### Matching a required effective electron mass within crystals that contain indium

An effective electron mass of 0.127 mₑ, to within 0.009 mₑ, is sought among 13 crystals that contain indium. One candidate at a time is calculated with LDA in CP2K. Earlier calculations have given the minimum direct gap for every candidate. These values are collected below.

| candidate | minimum direct gap (eV) |
|---|---|
| Y2ScInN4 (C2/m) | 1.337 |
| GaInS2 (P6_3mc) | 0.887 |
| AlInO3 (Cm) | 2.116 |
| InBN2 (P3m1) | 0.928 |
| YAl2InN4 (P3m1) | 1.440 |
| Al2GaIn2N5 (Cm) | 1.331 |
| InAlN2 (R3m) | 0.981 |
| AlGa2In3Se3S3 (Cm) | 0.628 |
| ScInCu2O4 (C2/m) | 1.193 |
| GaInS2 (P-6m2) | 0.937 |
| Ga2InP3 (Cm) | 1.005 |
| Sc2AlInN4 (Pmmm) | 0.692 |
| Sc4InN5 (R-3m) | 1.292 |

In earlier results for crystals that contain indium, the minimum direct gap and the effective electron mass mostly rise together: a larger minimum direct gap is accompanied by a larger effective electron mass. The choice of candidates follows this trend.

A first calculation is made for GaInS2 (P-6m2), giving 0.145 mₑ. The value exceeds the target. Next, GaInS2 (P6_3mc) is chosen for its smaller minimum direct gap (0.887 eV), and 0.145 mₑ is obtained. Too high a value calls for a smaller minimum direct gap, and Sc2AlInN4, with 0.692 eV, is calculated next, yielding 0.253 mₑ. For Sc2AlInN4, the rule of thumb fails, as the result departs from the target. Other factors besides the minimum direct gap must play a part, and the search proceeds. Since the result is too high, a smaller minimum direct gap is required. The candidate AlGa2In3Se3S3 (0.628 eV) gives 0.128 mₑ. The crystal sought is AlGa2In3Se3S3, with a value of 0.128 mₑ.